Which of 11 crystals with the Heusler structure has an elastic constant C11 of 275.6 GPa, within 10.0 GPa? To answer this, the elastic constant C11 is computed for each candidate in turn, with PET-MAD-S 1.6 in UPET. For each candidate, the volume per atom has been determined in earlier calculations:

```
candidate,volume per atom (Å³)
NbAlRu2,14.595
LiGaAg2,15.653
LaTlHg2,26.087
Al2RhRu,13.270
TiTaRu2,15.255
Li2CuSb,15.734
LiIn2Bi,26.632
Ti2TaW,16.679
LiInAg2,17.851
LiAlAg2,15.566
CuAu2Bi,19.633
```

Earlier results for crystals with the Heusler structure show that a larger volume per atom mostly goes with a lower elastic constant C11. This tendency guided the choice of candidates. The first candidate is Al2RhRu, with a calculated elastic constant C11 of 327.3 GPa. This result is too high, so a crystal with a larger volume per atom is taken next: TiTaRu2, with 15.255 Å³. It gives 271.4 GPa. As the result lies within the tolerance, the search ended with this crystal.